# Share of Ti replaced by Zr as a route to a target density in TiN (rock salt)

Calculations with PBEsol in Quantum ESPRESSO are used to find the share of Ti replaced by Zr at which TiN (rock salt) has a density of 7.217 g/cm³. A deviation of up to 0.090 g/cm³ is accepted. Only 0, 25, 50, 75 and 100 % are possible as settings for the runs.

The search starts at 75 %. The result is 6.955 g/cm³. This is below the target, and one run cannot tell which way to move. A second run at 25 % gives 6.018 g/cm³.

A linear estimate from the last two runs points to about 89 %. The closest setting on offer is 100 %. It gives 7.413 g/cm³. The search ends without a match. Between 75 % and 100 %, two adjacent settings, the result passes 7.217 g/cm³, yet neither lands within the tolerance. 100 % comes closest, giving 7.413 g/cm³. Interpolating linearly between them gives a setting of about 89 %.